## Steering SiC (P6_3mc) towards a target minimum direct gap through the biaxial strain in the (0001) plane

Calculations with PBEsol, run in Quantum ESPRESSO, are used to find the biaxial strain in the (0001) plane that brings the minimum direct gap of SiC (P6_3mc) to 3.04 eV, allowing 0.01 eV either way. The choice is limited, as the calculations can be carried out only at -3.6, -2.4, -1.2 and 0 %.

We begin at 0 %, which yields 3.25 eV. The search began at an extreme setting, and the result came out too high. That leaves settings on one side only. Trying -1.2 % next gives 3.20 eV. The direction was right but the step too short, so the next run goes further, to -2.4 %, and yields 3.13 eV. On a straight line through the last two points, the target falls at about -3.9 %. The closest setting we can use is -3.6 %, and it yields 3.04 eV. That is within the tolerance, so the search stops here.